Here we search 11 crystals of four elements for one with a volume per atom of 13.78 Å³, accepting a deviation of 0.80 Å³. The calculations, made one candidate at a time, use rSCAN in VASP.

To guide the search we use the mean atomic mass, which is known for each candidate and shown in the following table.

```
candidate,mean atomic mass (u)
AlGaAu2Se4 (I-4),100.8
ZrSnPb2O6 (Fm-3m),72.0
NbMoCN (P3m1),53.7
ScAl2InN4 (P2/m),33.7
ZrTi2Pb3O9 (P4/mmm),63.5
Sr2TiSnO6 (Fm-3m),43.8
BaCaMg4As4 (P2/m),57.4
MgZnW2O8 (P2),48.8
Y2ScInN4 (P2/m),49.2
BaCaMg4Bi4 (P2/m),111.1
BaCaMg4Sb4 (P2/m),76.2
```

Within crystals of four elements, earlier results show that the volume per atom is mostly larger when the mean atomic mass is higher. This observation guides the choice that follows.

Our starting candidate is ZrTi2Pb3O9, whose volume per atom is found to be 12.86 Å³. The result falls short of the target. Following the rule of thumb, we move to a higher mean atomic mass and calculate ZrSnPb2O6, whose mean atomic mass is 72.0 u. The result is 13.93 Å³. This crystal meets the target within the tolerance, which concludes the search.